**A search over pressure for a chosen change in volume per atom of NiPt3Si3Ge (Pm)**

Calculations with PBE in CP2K were used to determine at which pressure the change in volume per atom of NiPt3Si3Ge (Pm) came to -4.1 %, within 0.3 %. Only the settings 4, 8, 12 and 16 GPa were available for the runs.

At 4 GPa, the first run gave -2.3 %. Since the first run was at the limit of the range and gave too high a value, every remaining candidate lay on one side of it. The following run used 8 GPa and returned -4.3 %. This was within the tolerance, and the search ended there.